# Searching over the biaxial strain in the (110) plane for a wanted volume per atom of LiH2N (I-4)

For LiH2N (I-4), we want to find the biaxial strain in the (110) plane at which the volume per atom comes to 7.678 Å³, within 0.040 Å³. We answer this with calculations using PET-MAD-S 1.6 in UPET. It helps to know from the start that runs are possible only at -4.5, -3, -1.5 and 0 % and at no setting in between.

Our first calculation is at -1.5 %, and the result is 7.607 Å³.

At this point the result is too low. Here a basic fact helps us: stretching a crystal usually gives it more volume. Following it, we choose 0 % for the next run and obtain 7.790 Å³. Here no available setting gives the target. The neighbouring settings -1.5 % and 0 % give results on either side of 7.678 Å³, yet both fall outside the tolerance. The nearest result comes from -1.5 %, which gives 7.607 Å³. If we draw a straight line between the two results, it meets the target at about -0.9 %.